Which of 13 crystals of four elements has a volume per atom of 33.2 Å³, within 0.9 Å³? Calculations with PET-MAD-S 1.6 in UPET answer this, one candidate at a time.

What is known in advance is the mean atomic mass of each candidate, set out below.

| candidate | mean atomic mass (u) |
|---|---|
| TaWCN (R3m) | 98 |
| Al3GaInSb5 (Imm2) | 87 |
| AlGaAg2S4 (Aem2) | 55 |
| Y6ScInN8 (C2/m) | 50 |
| Cs2ScInI6 (Fm-3m) | 119 |
| GaInSbP (Cm) | 84 |
| AlGaIn2Sb4 (Cm) | 102 |
| CaLaAuSi3 (Amm2) | 77 |
| Ba2VInO6 (P4/mmm) | 54 |
| AuPdSnBi (P3m1) | 158 |
| MgZn5Cd2Te8 (P3m1) | 100 |
| TiPbSO2 (P4mm) | 64 |
| Li8PH2N (I-4) | 9 |

Earlier results for crystals of four elements show that those with a higher mean atomic mass mostly have a larger volume per atom as well, and this guides the choice among the candidates.

The first candidate is GaInSbP, whose volume per atom comes out as 27.3 Å³. The value is below the target, and the next candidate is therefore AlGaIn2Sb4, whose mean atomic mass of 102 u is higher. Its result is 32.0 Å³. This is too low, so a crystal with a higher mean atomic mass comes next: Cs2ScInI6, whose mean atomic mass is 119 u. It gives 46.5 Å³. The search ends after three runs without a crystal that meets the requirement. Both the values obtained and the guiding rule indicate that a mean atomic mass between 102 u and 119 u would be needed, yet no untried candidate has a mean atomic mass in that range. Of the crystals examined, AlGaIn2Sb4 came nearest, with 32.0 Å³.